## Setting the volume per atom of Li2TiF6 (P4_2/mnm) with the biaxial strain in the (001) plane: a worked example

Our task concerns Li2TiF6 (P4_2/mnm). We look for the biaxial strain in the (001) plane at which its volume per atom is 10.5 Å³, within 0.1 Å³. The calculations use PBEsol and run in Quantum ESPRESSO. Keep in mind that only a few settings are available. They are -4.5, -3, -1.5 and 0 %.

We begin at 0 %. The first run gives 10.7 Å³. The current value is too high. Here the physics helps, since stretching a crystal usually gives it more volume. The next setting is therefore -3 %. It gives 10.2 Å³.

The last two runs define a straight line. That line hits the target near -1.2 %. We run at -1.5 %, the nearest setting, and obtain 10.4 Å³. That is what we wanted. The target of 10.5 Å³ is reached within the tolerance, and the search ends after three runs.